Runs with r2SCAN in the unnamed plane-wave code were used to locate the biaxial strain in the (111) plane at which the static permittivity of CaO (rock salt) equals 14.5 to within 0.1. Only -1.6, -0.8, 0, +0.8 and +1.6 % are available as settings for the runs.

At 0 %, the first calculation gives 14.0. The value is below the target. With a single point the direction is unknown, so I tried -0.8 % next, which gives 13.6. Linearly, the last two runs point to about +1.00 %. The nearest setting is +0.8 %, and the calculation there gives 14.5. With this result inside the tolerance, the search is complete after three runs.